This search looks through 9 crystals of space group C2/m that contain sulfur for a maximum zone-centre phonon frequency without LO shift of 309.00 cm⁻¹, within 3.00 cm⁻¹. I ran SevenNet-0 calculations in SevenNet 0.13.0 for one candidate after another. Known mean atomic mass of the candidates:

| candidate | mean atomic mass (u) |
|---|---|
| MgTi2Se2S2 | 48.87 |
| CdPb5S6 | 111.73 |
| Pb6S5O | 118.29 |
| Ba2BiSbS6 | 79.78 |
| Li2CS3 | 20.35 |
| Mg4Te2SeS | 57.93 |
| Ti2NiSe2S2 | 53.78 |
| MnBiS2Cl | 72.70 |
| Li2VFeS4 | 31.11 |

For crystals of space group C2/m that contain sulfur, earlier results show that a higher mean atomic mass mostly goes with a lower maximum zone-centre phonon frequency without LO shift, and I choose the next candidate on that basis.

I began with Mg4Te2SeS, whose maximum zone-centre phonon frequency without LO shift I calculated as 252.75 cm⁻¹.

The result is below the target. Next came MgTi2Se2S2, with a lower mean atomic mass of 48.87 u, which gave 307.94 cm⁻¹.

With this result inside the tolerance, I have found the crystal, after two runs.